The goal is a formation energy of 0.35 eV/atom, within 0.02 eV/atom, and the candidates are 9 crystals of space group P6_3mc that contain carbon. Calculations with PBE+D3(BJ) in VASP 6.6.1 are done for one candidate at a time. The table below lists the volume per atom of every candidate, taken from earlier calculations.

```
candidate  volume per atom (Å³)
GeC                        12.0
VBiC2                      16.6
Si2GeC                     15.1
TaSbC2                     17.7
GePbC2                     15.4
VPC2                       10.3
TaBiC2                     18.2
NbSbC2                     17.5
NbBiC2                     18.4
```

In earlier results for crystals of space group P6_3mc that contain carbon, the volume per atom and the formation energy mostly rise together, so that a larger volume per atom tends to mean a higher formation energy. The candidates are picked with this in mind.

We start with NbSbC2, which gives 0.73 eV/atom. Since the value is too high, the next choice is Si2GeC, with a smaller volume per atom of 15.1 Å³. The result is 0.35 eV/atom. The result lies within the tolerance, which makes this the crystal the search set out to find.